Among 9 crystals of two elements, the search looks for a minimum direct gap of 2.681 eV, within 0.200 eV. Each candidate is calculated in turn with HISS+SOC in the unnamed plane-wave code. Already available for all candidates is the mean atomic mass:

```
candidate  structure  mean atomic mass (u)
PbO        rock salt                   112
BeO         wurtzite                    13
GeTe             R3m                   100
TiS2          Pca2_1                    37
WO3        ReO3 type                    58
ZrS2          Pca2_1                    52
HfS2          Pca2_1                    81
GeSe2          I-42d                    77
SrO        rock salt                    52
```

The choice is guided by earlier results for crystals of two elements: where the mean atomic mass is higher, the minimum direct gap is mostly smaller.

The first candidate is GeSe2. Its minimum direct gap comes out at 3.217 eV.

The result exceeds the target, so the search moves to a higher mean atomic mass: HfS2 (81 u) yields 2.736 eV.

That matches the target of 2.681 eV, so this is the crystal sought. The search ends after two runs.